The share of Te replaced by Se at which IrTe2 (C2/m) reaches a target lattice parameter b

We ask at which share of Te replaced by Se the lattice parameter b of IrTe2 (C2/m) reaches 3.8467 Å, within 0.0100 Å. We answer this with PBEsol calculations in GPAW. Calculations are available only at 0, 16.7, 66.7, 83.3 and 100 %.

The first run, at 0 %, gives 4.0117 Å. Starting from the end of the range gives a value that exceeds the target. All remaining settings lie on one side. The next choice is 16.7 %, giving 3.9703 Å.

We draw a straight line through the last two results. It reaches the target at about 67 %. At 66.7 %, the nearest option, we obtain 3.8428 Å. This agrees with the target within the tolerance, and the search ends.

The following table records each run in the sequence in which it was carried out.

```
share replaced (%)   b (Å)
0                   4.0117
16.7                3.9703
66.7                3.8428
```